I want the density of ZrNi5 (F-43m) to come to 8.528 g/cm³, within 0.020 g/cm³, and I search for the biaxial strain in the (111) plane that achieves this with EAM calculations in LAMMPS 22 Jul 2025. Runs are available at -1.2, 0, +1.2 and +2.4 % and at no other setting.

I begin with −1.2 %, which yields 8.882 g/cm³.
The current result is too high. I use the fact that stretching a crystal usually lowers its density to choose the side, and run +1.2 %. The result is 8.643 g/cm³.
The linear estimate from the last two runs is about +2.4 %. I use +2.4 %, the nearest available setting, which gives 8.528 g/cm³.
This is within the tolerance of the target, so I stop here after three runs.

All runs from this section appear in the table below, in the same order as I made them.

```
strain (%)  density (g/cm³)
−1.2                  8.882
1.2                   8.643
2.4                   8.528
```